We want to find the share of Be replaced by Mg at which BeO (wurtzite) has a lattice parameter c of 4.622 Å, give or take 0.040 Å. To get there, we run PBE in Quantum ESPRESSO 7.5. Keep in mind that the choices are 0, 25, 50, 75 and 100 %. We can't do a run at any other setting.

The first run, at 0 %, gives 4.407 Å. Too low on the first try, and that was at the end of the range, so there is nothing further in that direction. We go to 50 %, which comes out at 4.751 Å.

The linear estimate from the last two runs puts the target at about 31 %. At 25 %, the nearest option, we get 4.634 Å. This result meets the target within the tolerance, and with three runs made, we're finished.